Mg2CdHgTe4 (Cm): finding the right biaxial strain in the (001) plane for a target mean nearest-neighbour distance

Take Mg2CdHgTe4 (Cm). Which biaxial strain in the (001) plane gives it a mean nearest-neighbour distance of 2.781 Å, to within 0.001 Å? We'll find out by running PBEsol in VASP. The choices are -1.5, -0.75, 0, +0.75 and +1.5 %. Those are the only settings we can run.

First run: +0.75 %. Result: 2.798 Å. Right now we are too high. Here is the physics: stretching a crystal usually moves its atoms apart. That points to -0.75 %. The result is 2.787 Å.

The straight line through the last two results reaches the target near -1.57 %. So next is -1.5 %, the closest we have. That gives 2.781 Å. That is within the tolerance. We stop here.